To determine the biaxial strain in the (0001) plane that gives RbKAl2Ge2O8 (P3) a mean nearest-neighbour distance of 1.956 Å (within 0.001 Å), I performed calculations with PBE in VASP. The available data are limited to the settings 0, +1, +2 and +3 %.

At 0 %, the starting point, the result is 1.943 Å. The search has so far produced a value that is too low. As stretching a crystal usually moves its atoms apart, the setting to try next is +1 %. Its result is 1.947 Å. A linear estimate from the last two results places the target near +3.2 %. I therefore ran at +3 %, the closest setting available, which gives 1.956 Å. That is close enough to 1.956 Å, and the search is complete.